Which of the crystals that contain calcium has the wanted Young's modulus

I searched 8 crystals that contain calcium for a Young's modulus of 70 GPa, allowing 2 GPa either way, calculating one candidate at a time with PBE+D3(BJ) in VASP 6.6.1.

From earlier calculations I already have the formation energy of every candidate. They are listed here:

| candidate | structure | formation energy (eV/atom) |
|---|---|---|
| Ca2BrCl3 | P3m1 | −2.47 |
| CaH2 | fluorite | −0.61 |
| CaMg2Cl6 | C2/m | −2.16 |
| CaMgH4O4 | C2/m | −1.86 |
| CaCdI4 | C2/m | −1.39 |
| CaMgCl4 | P2/m | −2.24 |
| CaMgHN | I4_1md | −0.72 |
| SrCaH4 | P4/mmm | −0.57 |

Earlier results show that, among crystals that contain calcium, a higher formation energy mostly goes with a higher Young's modulus. This guided which candidate I tried next. I started with Ca2BrCl3, whose Young's modulus came out as 24 GPa. The value lies below the target, so I went on to CaCdI4, whose formation energy is higher (−1.39 eV/atom). It gave 20 GPa. With CaCdI4 the value moved away from the target, which the rule of thumb did not predict. The formation energy is not the whole story, and I continued. To bring the value up, I turned to a crystal with a higher formation energy. That was SrCaH4, at −0.57 eV/atom, which gave 70 GPa. This crystal is the one I was looking for, so the search ends here.